Which of 14 crystals that contain tin has a Fermi velocity of 4.1 ×10⁵ m/s, within 0.3 ×10⁵ m/s? We calculated the Fermi velocity with rev-vdW-DF2 in VASP, one candidate at a time. Below, the candidates are listed with their known mean atomic mass.

```json
[
  {"candidate": "Pt2Sn", "structure": "I4/mmm", "mean atomic mass (u)": 169.62},
  {"candidate": "SiSnAsP", "structure": "R3m", "mean atomic mass (u)": 63.17},
  {"candidate": "NbSiSnC", "structure": "Pmm2", "mean atomic mass (u)": 62.93},
  {"candidate": "CuPd2Sn", "structure": "P-6m2", "mean atomic mass (u)": 98.77},
  {"candidate": "CdSnTeSe", "structure": "R3m", "mean atomic mass (u)": 109.42},
  {"candidate": "ZnSnSe2", "structure": "P4mm", "mean atomic mass (u)": 85.51},
  {"candidate": "CdSnTeS", "structure": "Amm2", "mean atomic mass (u)": 97.69},
  {"candidate": "SnC", "structure": "WC type", "mean atomic mass (u)": 65.36},
  {"candidate": "CuAgSn2", "structure": "P4mm", "mean atomic mass (u)": 102.21},
  {"candidate": "VSiSnC", "structure": "R3m", "mean atomic mass (u)": 52.44},
  {"candidate": "SnC", "structure": "rock salt", "mean atomic mass (u)": 65.36},
  {"candidate": "TaGeSnC", "structure": "P3m1", "mean atomic mass (u)": 96.08},
  {"candidate": "MgAgAuSn", "structure": "F-43m", "mean atomic mass (u)": 111.96},
  {"candidate": "GeSnC2", "structure": "R3m", "mean atomic mass (u)": 53.84}
]
```

The choice of candidates followed a trend from earlier results for crystals that contain tin. In these, the mean atomic mass and the Fermi velocity mostly rise together.

The first candidate is CuAgSn2. Its Fermi velocity is 8.8 ×10⁵ m/s.

To lower the result, we chose VSiSnC, whose mean atomic mass is lower (52.44 u). This gives 2.3 ×10⁵ m/s.

The result falls short of the target. SnC (WC type), with its higher mean atomic mass of 65.36 u, gives 7.9 ×10⁵ m/s.

The linear estimate for the mean atomic mass is 56.59 u. Among those left, GeSnC2 is closest, at 53.84 u. Its value is 4.2 ×10⁵ m/s.

The result is within the tolerance, so the search ends with this crystal after four runs.